In this exercise we search among 13 crystals that contain germanium for one whose effective hole mass is 1.869 mₑ within 0.050 mₑ. Each candidate is calculated in turn with HSE06 in the unnamed plane-wave code.

The table below lists, for each candidate, the band gap obtained in earlier calculations.

```
candidate           structure  band gap (eV)
Mg2GeSnS6                  R3            2.1
ZnCu2GeSe4                I-4            1.2
Cd2Ge2As3P                 C2            0.7
Si3Ge2SnN8                 Pm            4.1
Ga4GeSb2Se              I-42m            0.6
Si2Ge3SnN8                 Pm            3.8
CaGeO3       cubic perovskite            2.8
MgBeGe2As4                I-4            1.3
Mg2SiGeSe6                 R3            1.1
TiGeN2O                    Cc            4.0
Al4GeSb2Se              I-42m            1.4
CdCuAgGeTe4               I-4            0.6
GeS2                    I-42d            3.8
```

Earlier results give a useful hint here. For crystals that contain germanium, a larger band gap mostly goes together with a larger effective hole mass, so we can use the band gap of each candidate to guide the choice.

Beginning with ZnCu2GeSe4, we find 0.276 mₑ.

We are below the target and therefore move to a larger band gap. For TiGeN2O, at 4.0 eV, we find 1.859 mₑ.

This crystal is therefore the one we were looking for.